Using HSE06@PBE in GPAW, I calculate the minimum direct gap of 8 crystals that contain lutetium one at a time until one gives 2.1 eV within 0.1 eV. The crystal structures had been relaxed with r2SCAN before these calculations. Each candidate's mean atomic mass is known beforehand and appears below.

| candidate | mean atomic mass (u) |
|---|---|
| LaLuMgO4 (I4mm) | 57.5 |
| La2LuInO6 (R3) | 66.4 |
| LuAgSe2 (P2_12_12_1) | 110.2 |
| LaLuY2O6 (Pm) | 58.8 |
| CsLuCdSe3 (Cmcm) | 109.5 |
| La2LuY3O9 (P3m1) | 57.6 |
| LuAl2BiO6 (P4/mmm) | 53.4 |
| LuSbO3 (R-3) | 68.9 |

Earlier results for crystals that contain lutetium show that those with a higher mean atomic mass mostly have a smaller minimum direct gap. I used this to choose among the candidates.

The first candidate is La2LuY3O9, with a minimum direct gap of 5.8 eV. Since the value is above the target, I choose LuAgSe2, whose mean atomic mass is higher at 110.2 u. Its result is 2.2 eV. So this crystal is the one I was looking for, found after two runs.